## Determination of the pressure that yields a target density in Nb3Sb2 (R-3m)

At which pressure does the density of Nb3Sb2 (R-3m) attain 8.165 g/cm³, within a tolerance of 0.010 g/cm³? This question is addressed by PET-OMat-S calculations in UPET. Calculations could be carried out only at 0, 1, 2 and 4 GPa.

We begin at 0 GPa, which gives 8.028 g/cm³.
The current value is too low. As pressure raises the density, the appropriate next setting is 2 GPa, for which the calculation returned 8.167 g/cm³.
The result agrees with the target of 8.165 g/cm³ within the tolerance, which concludes the search.
Between the runs, a value of exactly 8.165 g/cm³ is expected near 1.97 GPa.